Finding the thickness of a film with (11-20) faces that gives CaAlSi (P-6m2) the density of states near the Fermi level I want

The question is at which thickness of a film with (11-20) faces the density of states near the Fermi level of CaAlSi (P-6m2) reaches 0.54 states/eV per atom, within 0.04 states/eV per atom, and PBEsol calculations in VASP are used to find it. Before these calculations, all structures had been relaxed with PBE. Keep in mind that the available settings are limited to 4.2, 8.4, 12.6 and 16.8 Å.

Starting at 16.8 Å, the calculation yields 0.39 states/eV per atom. The first run used the setting at the very end of the range, and its result was too low, so the search continued with the settings on the only side left, beginning with 12.6 Å. It gave 0.41 states/eV per atom. Continuing in the same direction to 8.4 Å, since the previous step did not go far enough, gives 0.53 states/eV per atom. That is within the tolerance of the target, so the search stops here.